**Volume per atom of ZrHfSe4 (P-3m1) as a function of biaxial strain in the (0001) plane**

The question is which biaxial strain in the (0001) plane brings the volume per atom of ZrHfSe4 (P-3m1) to 24.857 Å³, within 0.040 Å³. It is answered with PET-OMat-S+D3(BJ) in UPET. Values are available at 0, +0.75, +1.5 and +2.25 %. Other settings have no entries.

Run 1 is at 0 %. The result is 24.317 Å³.

So far the result is too low. We know that stretching a crystal usually gives it more volume. This points to +0.75 %, which gives 24.595 Å³.

A linear estimate from the last two runs gives about +1.46 %. We run at the nearest setting, +1.5 %, and get 24.870 Å³.

This matches the target of 24.857 Å³ within the tolerance. The search stops after three runs.